Calculations with PBEsol in Quantum ESPRESSO determine the share of Ti replaced by Hf at which the density of states near the Fermi level of ZrTi3N4 (C2/m) comes to 0.401 states/eV per atom, within 0.005 states/eV per atom. Runs are available only at 0, 33.3, 66.7 and 100 %.

The first run, at 66.7 %, gives 0.357 states/eV per atom. This is too low, and one run does not show which way to go. A second run at 100 % gives 0.303 states/eV per atom.

A linear estimate points to roughly 40 %, so the next run is at the nearest setting, 33.3 %. It gives 0.380 states/eV per atom. By a straight line through the two latest values, the target lies at about 15 %. At 0 %, the nearest setting, the result is 0.400 states/eV per atom. This is within the tolerance. The search ends after four runs.